We search 15 crystals of space group P3m1 for a band gap of 1.69 eV, allowing a tolerance of 0.09 eV. Each candidate is treated individually with GPAW at the HSE06@PBE level. The crystal structures were relaxed beforehand with PBEsol.

The candidates and their known mean atomic mass are listed as follows.

| candidate | mean atomic mass (u) |
|---|---|
| MgHg2PbS4 | 95.1 |
| Mg3Se2S | 43.8 |
| SiSn | 73.4 |
| Al4SbAs3 | 56.8 |
| HfHgCO | 101.8 |
| CaGaSiH | 34.7 |
| Mg3CdTeS3 | 51.1 |
| Y3AlN4 | 43.7 |
| Al4GaInN6 | 31.4 |
| Ga5InP6 | 54.1 |
| MgZnPI | 61.9 |
| MgZn2CdSe4 | 72.9 |
| Zn3BeO4 | 33.6 |
| Zn6CdHgS8 | 60.1 |
| Cd3Te2S | 104.1 |

For crystals of space group P3m1, prior data suggest that the mean atomic mass and the band gap move in opposite directions: a higher mean atomic mass mostly coincides with a smaller band gap. This relation is used to guide the search.

The initial candidate, Zn6CdHgS8, returns a band gap of 1.84 eV.

With the result too high, MgZnPI is selected for its higher mean atomic mass (61.9 u). Its calculated value is 1.73 eV.

Its result meets the target of 1.69 eV, so this is the crystal that was looked for.